Search for the biaxial strain in its plane that gives Bi2TeSe2 (single layer) the wanted electron affinity

Using VASP with PBE, a series of runs for Bi2TeSe2 (single layer) was made to locate the biaxial strain in its plane that gives an electron affinity of 5.08 eV to within 0.02 eV. At -2, -1, 0, +1 and +2 %, and at no other setting, runs could be performed.

Starting at 0 %, the calculation yields 4.86 eV. One value that is too low does not indicate how the setting should change, so +1 % is tried next and gives 4.98 eV. Next, +2 % is chosen as the available setting nearest to +1.8 %, where a straight line through the last two results meets the target. It gives 5.08 eV. The result meets the target of 5.08 eV within the tolerance, which ends the search.